We ask at which biaxial strain in the (001) plane the volume per atom of Al4Co2PtRu (Cmmm) reaches 12.13 Å³, within 0.01 Å³, and answer with LDA calculations in SIESTA 5.4.2. We restrict the search to -1.5, -1, -0.5 and 0 %, since these are the only settings at which a run is possible.

A first calculation at -1 % gives 12.07 Å³.

The last value is too low, and stretching a crystal usually gives it more volume. So we step to -0.5 %, where the calculation returns 12.13 Å³. This result meets the target within the tolerance, and the search ends.